I want to know at which pressure the minimum direct gap of In2B3N5 (Fmm2) comes to 2.87 eV, within 0.01 eV. To find out, I run SCAN calculations in VASP. Before these calculations, I relaxed the crystal structures with rev-vdW-DF2. The settings at which I am able to carry out runs are 0, 0.5, 1 and 1.5 GPa.

I begin at 1.5 GPa, which gives 2.75 eV. My first run used a setting at the end of the range, and its value came out too low. Only settings on one side remain, so I try 1 GPa next, which gives 2.78 eV. I am moving the right way but have not arrived yet. The next run, at 0.5 GPa, gives 2.83 eV. A straight line through the last two runs reaches the target at about 0.10 GPa. The nearest setting available is 0 GPa, which gives 2.87 eV. With this I have reached 2.87 eV within the tolerance, after four runs in all.